Using PBE+D3(BJ) in VASP 6.6.1, runs at several settings of strain along [0001] under uniaxial stress are made until the density of GaIn3TeSe3 (P3m1) lies within 0.01 g/cm³ of 5.37 g/cm³. At settings other than -2, -1, 0, +1 and +2 %, no runs are possible.

At 0 %, the first run gives 5.45 g/cm³. Known from physics: stretching a crystal usually lowers its density. With the current value too high, the search moves to +1 % and obtains 5.41 g/cm³.

The straight line through the last two points meets the target near +2.0 %. Next, then, is +2 %, with 5.37 g/cm³. Since this lies within the tolerance of the target value, no further runs are needed.